## Share of P replaced by As required for a given longitudinal speed of sound of MgP4 (P2_1/c)

Question: at which share of P replaced by As does the longitudinal speed of sound of MgP4 (P2_1/c) reach 5.8 km/s, within 0.1 km/s? Calculations with PET-OMat-S in UPET are used to answer it. The settings at which a run can be performed are 12.5, 50, 75 and 100 %, and no intermediate values are available.

At 50 %, the first calculation yields 4.8 km/s.

Below target. To find the direction, the next run is made at 100 %, which gives 4.2 km/s.

Since the result moved away from the target, the search turns to 12.5 %. It gives 5.8 km/s.

With this result inside the tolerance of the target, the search is complete.